The question here concerns Nd2NiO4 (I4/mmm): what pressure brings its lattice parameter c to 12.18 Å, give or take 0.01 Å? Calculations with rigid-ion Morse, carried out in LAMMPS, provide the answer. For this question we are restricted to runs at 0, 3, 6 and 9 GPa.

At 0 GPa, the initial run gives a value of 12.36 Å. The result up to this point is too high. It is known that pressure usually shortens the lattice parameters, so the setting has to be shifted accordingly, and with 6 GPa the calculation gives 12.18 Å. This lies within the tolerance of the target, so the search ends here.